This section traces a search for the strain along [001] under uniaxial stress at which the volume per atom of Ta3Si (P4_2/n) equals 16.506 Å³, within 0.010 Å³, based on PET-OMAD-S calculations performed in UPET. Calculations are available only at the following settings: -1.6, -0.8, 0, +0.8 and +1.6 %.

We begin at 0 %, where the calculation yields 16.546 Å³. The current value is too high, and the physics offers a clear guide here: stretching a crystal usually gives it more volume. Following this, the search turns to −0.8 %, where the value is 16.500 Å³. That result is close enough to the target, so no further runs are needed. In total the search took two runs. Interpolated between the runs, the setting for exactly 16.506 Å³ is about −0.696 %.